A beginner's guide to choosing among crystals of space group Pm by bulk modulus

Which of 12 crystals of space group Pm has a bulk modulus of 162.45 GPa, within 5.00 GPa? We calculate the bulk modulus with PBEsol in the unnamed code, one candidate at a time.

From earlier calculations, we already know the mean nearest-neighbour distance of each candidate. They are listed here.

| candidate | mean nearest-neighbour distance (Å) |
|---|---|
| TaSbO5 | 1.92 |
| InCuSeS | 2.36 |
| HfSi4GeN8 | 1.76 |
| Si5SnN8 | 1.75 |
| Si5Ge6Sn | 2.41 |
| Ga3InAs2P2 | 2.40 |
| MgIn2SnN4 | 2.08 |
| Zr2TiPdSi4 | 2.52 |
| Si2GeSn3N8 | 1.83 |
| YCd2BiBr2O4 | 2.27 |
| YAl2GaN4 | 1.93 |
| AlGa5As3P3 | 2.39 |

A useful pattern from earlier results: among crystals of space group Pm, a larger mean nearest-neighbour distance mostly comes with a lower bulk modulus. We will use this as a guide.

The first candidate is MgIn2SnN4, and its bulk modulus comes out as 129.59 GPa. We are below the target, so we go to TaSbO5, whose mean nearest-neighbour distance of 1.92 Å is smaller. This gives 181.12 GPa. A linear estimate from the last two results suggests a mean nearest-neighbour distance of about 1.98 Å. Among the crystals still left, YAl2GaN4 is nearest, at 1.93 Å. Its result is 163.67 GPa. This crystal matches the target closely enough, and the search is complete.